## A target volume per atom among crystals of space group P312

Which of 15 crystals of space group P312 has a volume per atom of 12.34 Å³, within 0.90 Å³? The volume per atom is calculated with PBE in GPAW for one candidate at a time.

The following table gives the known mean atomic mass of every candidate.

```
candidate,mean atomic mass (u)
CaMoGeO6,34
SrMoGeO6,39
MoGePbO6,52
LaTiTaO6,52
SrMoSnO6,44
PbSbAsO6,56
Al10WMo,46
AlInCu2O4,42
CaMoSnO6,39
TaNbAl10,45
SrLiAlF6,26
BaNbAsO6,45
MoSnPbO6,58
NaCaLaI6,107
NaCaLaBr6,76
```

Among crystals of space group P312, a higher mean atomic mass mostly goes with a larger volume per atom, according to earlier results. The search makes use of this. The first candidate is Al10WMo, with a volume per atom of 15.50 Å³. Because the result is too high, SrMoGeO6 is calculated next. Its mean atomic mass of 39 u is lower, and it yields 13.80 Å³. A straight line through the last two results places the target at a mean atomic mass of about 33 u. Of the remaining candidates, CaMoGeO6 comes closest with 34 u, and it gives 12.76 Å³. The search ends with CaMoGeO6, whose value of 12.76 Å³ meets the target after three runs.